The task is to find the biaxial strain in the (0001) plane that brings the strain normal to the plane of NbWTeS3 (P3m1) to 0.89 % within 0.20 %. To this end, calculations were performed with PBE+D3(BJ) in VASP 6.6.1. Only the settings -3, -1.5, +1.5 and +3 % are open to calculation in the present work.

The initial run was made at −3 % and produced 1.81 %. It is established that a crystal that is stretched in a plane usually gets thinner across it. Given that the value so far is too high, the next setting to examine is −1.5 %, and its result is 0.90 %. The search is therefore complete, having required two runs in total.